# Selecting among crystals that contain oxygen by density

The search covers 11 crystals that contain oxygen for a density of 1.85 g/cm³ ± 0.20 g/cm³. Each candidate is calculated separately with AM05 in SIESTA. The candidates, with their known mean atomic mass:

```
candidate	mean atomic mass (u)
CaTi2PbO6 (P4/mmm)	44
TiO (Pm-3m)	32
La2AlBiO6 (R-3)	61
CdTiO3 (R-3)	42
HfWO5 (Pm)	63
NbWO4 (Cmmm)	57
ZrTiO4 (I-4m2)	34
GeO2 (P3_221)	35
ZrO2 (Pca2_1)	41
BaNbO3 (cubic perovskite)	56
SiO2 (P1)	20
```

The choice is guided by earlier results for crystals that contain oxygen: where the mean atomic mass is higher, the density is mostly higher as well. The search starts with ZrO2: density is 6.04 g/cm³. SiO2 follows, chosen for its lower mean atomic mass of 20 u. Result: 1.96 g/cm³. That meets the target within the tolerance. This crystal is the one sought, and the search ends here.